Finding the pressure that gave NbVN2 (P3m1) a set lattice parameter a

The question was at which pressure the lattice parameter a of NbVN2 (P3m1) came to 3.070 Å, within 0.002 Å. This was answered by PBE calculations in Quantum ESPRESSO. Runs were possible only at 0, 1.5, 3 and 6 GPa.

A first calculation at 0 GPa gave 3.106 Å.

So far the result was too high. It is known that pressure usually shortens the lattice parameters. On that basis 1.5 GPa was chosen next. It gave 3.097 Å.

A straight line through the last two runs reached the target at about 6.0 GPa. The nearest available setting was 6 GPa, which gave 3.070 Å.

The search ended here, since the result was inside the tolerance. Total: three runs.